# ZnTe (zinc blende): finding the biaxial strain in the (001) plane that gives a chosen minimum direct gap

This section determines the biaxial strain in the (001) plane at which ZnTe (zinc blende) attains a minimum direct gap of 1.05 eV, with a tolerance of 0.01 eV. All runs use PBE in PySCF. Before these calculations, the structures were relaxed with PBEsol. Runs are possible at -1.5, 0, +1.5 and +3 % and at no other setting.

Starting at 0 %, we obtain 1.32 eV. This is too high. One run does not show which way to go, so a second run follows at +1.5 %. It gives 1.18 eV. The last two runs define a straight line. It meets the target at roughly +2.9 %, so the next run is at +3 %. The value is 1.05 eV. With this result the target is met within the tolerance. In total the search took three runs.